This work finds, by PBEsol calculations with VASP 6.6.1, the biaxial strain in the (010) plane for which the volume per atom of GaIn3Te2Se2 (C2) equals 27.894 Å³ to within 0.050 Å³. The accessible settings are limited to 0, +0.75, +1.5 and +2.25 %.

The first run, at 0 %, gives 27.783 Å³. Because stretching a crystal usually gives it more volume, a result that is too low points to +1.5 % as the next setting. This run gives 28.316 Å³. The results at 0 % and +1.5 % bracket the target. At +0.75 %, between them, the value is 28.047 Å³. Between the adjacent settings 0 % and +0.75 %, the results enclose the target of 27.894 Å³. Neither lies within the tolerance, however. The best available setting is 0 %, giving 27.783 Å³. A linear estimate puts the target at roughly +0.32 %.